Among 10 crystals that contain mercury, I'm looking for one whose band gap comes to 4.26 eV, within 0.10 eV. Method: TASK in GPAW, one candidate per run. The geometries used here were relaxed with r2SCAN first.

For reference, the mean atomic mass of each candidate, known beforehand:

| candidate | structure | mean atomic mass (u) |
|---|---|---|
| Zn2HgSe2S | Imm2 | 87 |
| Cu4Hg2GeSnS8 | Amm2 | 69 |
| CaHgF4 | P4/mmm | 53 |
| Cu2HgGeS4 | I-42m | 66 |
| MgHgGe2As4 | I-4 | 84 |
| HgF2 | fluorite | 80 |
| Cd2Hg2Te3Se | P3m1 | 136 |
| CsYHgSe3 | Cmcm | 110 |
| Hg4Se3S | P-43m | 134 |
| MgHgPb2As4 | I-4 | 117 |

Guide for the choice: in earlier results for crystals that contain mercury, those with a higher mean atomic mass mostly have a smaller band gap.

Starting with MgHgGe2As4, the calculated band gap is 0.82 eV. Too low. Going to a lower mean atomic mass, I picked Cu2HgGeS4 (66 u), which gives 0.70 eV. With Cu2HgGeS4, the result moved off target despite its mean atomic mass. The search goes on. Since the value lay below the target, the next candidate was CaHgF4, which has a lower mean atomic mass of 53 u, and its calculation returned 4.28 eV. This crystal fits the target of 4.26 eV. The search ends here.